The task: find the biaxial strain in its plane that gives SnBiSbTe4 (single layer) a film height of 10.97 Å, within 0.03 Å. We calculate with WC in GPAW. We restrict the search to the settings we can compute, which are -3, -1.5, 0, +1.5 and +3 %.

Run one uses +1.5 % and yields 10.91 Å. Too low. To find the direction we need a second point. At -1.5 % the result is 11.25 Å. Between -1.5 % and +1.5 % the value crosses the target. At 0 %, inside this range, we find 11.08 Å. We find no suitable setting. The target of 10.97 Å falls between the results for the neighbouring settings 0 % and +1.5 %. Both lie outside the tolerance. Of the two, +1.5 % comes closest with 10.91 Å. Interpolating in a straight line, we estimate the target at about +1.0 %.